This section seeks the biaxial strain in the (001) plane at which CdSnO3 (C2/m) attains a volume per atom of 13.29 Å³, to within 0.03 Å³, using PET-OMAD-S as implemented in UPET 0.3.1. Calculations are available only at -3, -2, -1 and 0 %, so the answer can be given only in terms of these settings.

Starting at -2 %, the first run returns 12.93 Å³.

It is established that stretching a crystal usually gives it more volume. As the value found up to this point is too low, the search continued at -1 %, where the calculation gave 13.12 Å³.

From a straight line through the last two results, the target should be reached at about -0.1 %, and the run at the nearest available setting, 0 %, yields 13.31 Å³.

This falls within the tolerance around the target of 13.29 Å³, so the search closes after three runs.